Among 14 films that contain phosphorus, we look for an electron affinity of 4.424 eV, within 0.040 eV. Calculations with LDA in GPAW test the candidates one after another. Before these calculations, the crystal structures had been relaxed with another method, PBEsol.

We start from earlier calculations. They give the following band gap for the candidates.

```
candidate          crystal structure                    film  band gap (eV)
Al2GaP2N(100)                   Imm2                   9.0 Å           0.79
Ga2SbP(11-20)                   P3m1                   8.1 Å           1.00
Ga2InP3(100)                   I-4m2                   3.9 Å           1.51
Al2InAsP2(11-20)                P3m1                  10.0 Å           0.95
RbKZn2P2(11-20)                    –  8 Å, Rb at the surface           1.08
Ga5Sb3AsP(100)                     –   8 Å, P at the surface           0.76
Ga3InSb2AsP(010)                  Cm                   4.2 Å           1.32
Ga3AsP2(010)                      Cm                  11.7 Å           0.94
AlIn2P3(010)                      Cc                  18.2 Å           1.11
GaIn2P3(100)                   I-4m2                   8.1 Å           1.08
B4PN3(11-20)                    P3m1                   4.0 Å           0.15
Ga2In2Sb3P(11-20)                  –   9 Å, P at the surface           1.05
In2PN(11-20)                     R3m                   5.7 Å           0.38
Al3SbAsP(010)                     Cm                   8.2 Å           1.00
```

Among films that contain phosphorus, a larger band gap mostly goes with a smaller electron affinity. Earlier results show this. We use it to pick the next candidate.

The search begins with GaIn2P3(100). It gives 4.292 eV. That is too low. So a crystal with a smaller band gap comes next: Ga2SbP(11-20), whose band gap is 1.00 eV. It gives 4.163 eV. The result for Ga2SbP(11-20) moved away from the target. The rule of thumb failed here. Band gap is not all that counts. The search goes on. To raise the value, a crystal with a smaller band gap is needed. Al2GaP2N(100), with 0.79 eV, gives 4.604 eV. By a straight line through the last two points, the target needs a band gap near 0.88 eV. Ga3AsP2(010) is closest, at 0.94 eV, and gives 4.407 eV. This is within the tolerance. It is the crystal we were looking for.